# Choosing the share of Si replaced by Ge to tune the mean nearest-neighbour distance of SiO2 (P6_3/mmc)

At which share of Si replaced by Ge does the mean nearest-neighbour distance of SiO2 (P6_3/mmc) reach 1.7327 Å, within 0.0060 Å? Calculations with PBE in Quantum ESPRESSO answer this. Runs are available only at 0, 25, 50, 75 and 100 %.

The first run, at 0 %, gives 1.6161 Å. With the first run at an extreme setting and its value too low, the search can only continue to one side. 50 % gives 1.6359 Å. The step helped but fell short. A run further on, at 100 %, gives 1.7334 Å. The target, 1.7327 Å, is met within tolerance, and the search ends. An interpolated setting of about 99.6 % would give exactly 1.7327 Å.